# Search over strain along [1-100] under uniaxial stress for a prescribed volume per atom of Se (P3_221)

The question is at which strain along [1-100] under uniaxial stress the volume per atom of Se (P3_221) equals 24.08 Å³, to within 0.03 Å³. It is answered by PBE+D3(BJ) calculations carried out in VASP. Runs are available only at the following settings: -4.5, -3, -1.5 and 0 %.

Starting at 0 %, the result is 24.42 Å³. As stretching a crystal usually gives it more volume, a value that is too high indicates on which side to continue. The next run uses −3 % and yields 24.06 Å³. This value lies within the tolerance around the target of 24.08 Å³, so the search stops here. An interpolated estimate for reaching exactly 24.08 Å³ is −2.83 %.